We search 12 films with (11-20) faces for a maximum atomic spin moment of 6.7 μB, within 0.1 μB. Each candidate needs its own calculation. These use PBEsol in VASP 6.6.1. Earlier calculations give the mean nearest-neighbour distance of every candidate. These values are listed below.

| candidate | crystal structure | film | mean nearest-neighbour distance (Å) |
|---|---|---|---|
| V2Te2S(11-20) | P-6m2 | 5.6 Å | 2.3755 |
| CoCu(11-20) | WC type | 3.7 Å | 2.3138 |
| NiPt(11-20) | R-3m | 8.0 Å | 2.5185 |
| SrMn2P2(11-20) | P-3m1 | 5.7 Å | 2.3733 |
| CaMn2P2(11-20) | P-3m1 | 5.6 Å | 2.3380 |
| HfTiN2(11-20) | P-6m2 | 8.9 Å | 2.0751 |
| Cr3Te2Se(11-20) | P-6m2 | 5.7 Å | 2.6213 |
| FeMo2(11-20) | CdI2 type | 4.3 Å | 2.4987 |
| SrEuAsI(11-20) | R3m | 8.9 Å | 3.0004 |
| CrSb(11-20) | NiAs type | 3.9 Å | 2.6641 |
| MnAlPt(11-20) | P6_3/mmc | 8.6 Å | 2.5298 |
| CoRh(11-20) | R-3m | 3.9 Å | 2.3998 |

The choice is guided by earlier results for films with (11-20) faces. In those, the mean nearest-neighbour distance and the maximum atomic spin moment mostly increase together. A larger mean nearest-neighbour distance therefore points to a larger maximum atomic spin moment.

1. We begin with MnAlPt(11-20), which gives 3.5 μB.
2. We are below the target. Next is SrEuAsI(11-20), with a larger mean nearest-neighbour distance of 3.0004 Å. Its result is 6.7 μB.

The result is close enough to the target. This crystal is the answer.